Elastic constant C11 of crystals that contain titanium: search for a target value

The task is to find which of 14 crystals that contain titanium has an elastic constant C11 of 175.0 GPa, within 10.0 GPa. The elastic constant C11 is calculated for one candidate at a time with SevenNet-l3i5 in SevenNet.

Values of volume per atom for each candidate, from earlier calculations, are listed below.

<table>
<tr><th>candidate</th><th>structure</th><th>volume per atom (Å³)</th></tr>
<tr><td>LiHfTiBiO6</td><td>R3</td><td>12.5</td></tr>
<tr><td>Zr2Hf2TiO10</td><td>R-3m</td><td>10.8</td></tr>
<tr><td>TiCuSb</td><td>P6_3/mmc</td><td>16.9</td></tr>
<tr><td>TiCo6Si6</td><td>P6/mmm</td><td>11.8</td></tr>
<tr><td>LaTiAsO6</td><td>P312</td><td>12.9</td></tr>
<tr><td>Ti2Nb3VN6</td><td>P3m1</td><td>10.2</td></tr>
<tr><td>TiMoPb2O6</td><td>Fm-3m</td><td>13.0</td></tr>
<tr><td>TiCrC2</td><td>R-3m</td><td>9.2</td></tr>
<tr><td>TiCrNi2Sb2</td><td>R3m</td><td>17.4</td></tr>
<tr><td>TiSiPb2O6</td><td>P4/mmm</td><td>11.5</td></tr>
<tr><td>Ti2MnCo</td><td>P4/mmm</td><td>13.2</td></tr>
<tr><td>TiSn3S8</td><td>R-3m</td><td>23.5</td></tr>
<tr><td>HfTi4NbN6</td><td>P3m1</td><td>10.2</td></tr>
<tr><td>La2TiFeO6</td><td>P4/mmm</td><td>12.5</td></tr>
</table>

The selection uses a trend from earlier results for crystals that contain titanium: where the volume per atom is larger, the elastic constant C11 is mostly lower.

1. For La2TiFeO6, the first candidate, the calculated elastic constant C11 is 206.0 GPa.
2. Too high. Moving to a larger volume per atom, the next run is TiMoPb2O6 (volume per atom 13.0 Å³), with a result of 169.9 GPa.

This crystal is the one sought, and the search ends.